Among 10 crystals of three elements, one with a minimum direct gap of 1.11 eV, within 0.10 eV, was sought. Each candidate was calculated in turn with r2SCAN in the unnamed code. The table below gives the known mean atomic mass of each candidate.

\begin{tabular}{lrr}
\hline
candidate & structure & mean atomic mass (u) \\
\hline
Zr2SN2 & P6\_3/mmc & 48.5 \\
Ga5InN6 & R3 & 45.6 \\
MgHgTe2 & P3m1 & 120.0 \\
Cd3Br4F2 & I4/mmm & 77.2 \\
GaIn4As5 & Imm2 & 90.4 \\
AgBiF4 & Cmmm & 65.5 \\
V3Ga3N8 & P-6 & 33.9 \\
Na5BrCl4 & I4/mmm & 33.7 \\
YTaO4 & Cmc2\_1 & 55.6 \\
Rb2PtC2 & P-3m1 & 78.0 \\
\hline
\end{tabular}

Among crystals of three elements, a higher mean atomic mass mostly went with a smaller minimum direct gap in earlier results, and the search made use of this. The first calculation, for AgBiF4, gave a minimum direct gap of 1.95 eV. The value exceeded the target, so the search moved to a higher mean atomic mass, taking Rb2PtC2 (78.0 u). It gave 1.23 eV. Being too high, this pointed to a crystal with a higher mean atomic mass. The choice was GaIn4As5, with 90.4 u, and it gave 0.15 eV. No crystal was found. Over three runs, the computed values, together with the search rule, narrowed the expected mean atomic mass to the range from 78.0 u to 90.4 u. No untried candidate lay in this range. The closest computed value was 1.23 eV, for Rb2PtC2.